**Biaxial strain in the (100) plane as a handle on the mean nearest-neighbour distance of Al5Ga3N8 (P-4)**

I looked for the biaxial strain in the (100) plane that brings the mean nearest-neighbour distance of Al5Ga3N8 (P-4) to 1.878 Å, within 0.001 Å, using PBE+D4 in CP2K 2026.2. For reference, the setup only allows runs at -3.6, -2.4, -1.2 and 0 %.

First run: 0 %, giving 1.900 Å. The current value is too high, and stretching a crystal usually moves its atoms apart. That makes -2.4 % the sensible next step. It gave 1.886 Å. From the last two runs, a linear estimate gives about -3.8 %. The next run is at -3.6 %, the closest setting available, and it gives 1.878 Å. Good enough, as it's inside the tolerance, and the search ends there.